At which biaxial strain in the (010) plane does the minimum direct gap of Cd4SiGeO8 (P2/m) reach 2.29 eV, within 0.02 eV? Calculations with GLLB-SC in GPAW answer this. A relaxation with HSE06 preceded these calculations and fixed the structures. Calculations are available only at the following settings: 0, +0.8, +1.6 and +2.4 %.

Starting at 0 %, the run gives 2.43 eV. Starting at an extreme setting gave a value above the target. The remaining candidates therefore all lie on one side, and +1.6 % is tried next. The result is 2.15 eV.

A straight line through the last two runs reaches the target at about +0.80 %. The nearest available setting is +0.8 %, which gives 2.29 eV. That falls within the tolerance, which ends the search. It took three runs in total.